For Zn3CdHg2O6 (Cm), the biaxial strain in the (100) plane giving an in-plane stress of 1.69 GPa within 0.30 GPa is sought through LDA calculations in CP2K. Runs are available at -3, -1.5, +1.5 and +3 % and at no intermediate values.

A first calculation at -3 % returns -3.28 GPa. At this stage the result is too low. It is known that more stretching needs more tensile stress. The search therefore moves to -1.5 %, which yields -1.64 GPa. Following a straight line through the latest pair of runs points to roughly +1.5 %. The calculation at +1.5 % returns 1.64 GPa. This lies within the tolerance of the target, so the search ends after three runs.